This section searches for the strain along [11-20] under uniaxial stress at which GaAlP2 (P3m1) has a mean nearest-neighbour distance of 2.3698 Å, within 0.0006 Å. The runs use PBE in VASP 6.6.1. Results are available for -1.5, -0.75, 0, +0.75 and +1.5 %, and nowhere in between.

The first run, at 0 %, gives 2.3811 Å. So far the result is too high, and stretching a crystal usually moves its atoms apart. This points to -0.75 % as the next setting. It gives 2.3752 Å. A straight line through the last two runs reaches the target at about -1.44 %. The nearest available setting is -1.5 %, which gives 2.3696 Å. Since this lies within the tolerance of the target, no further runs are needed.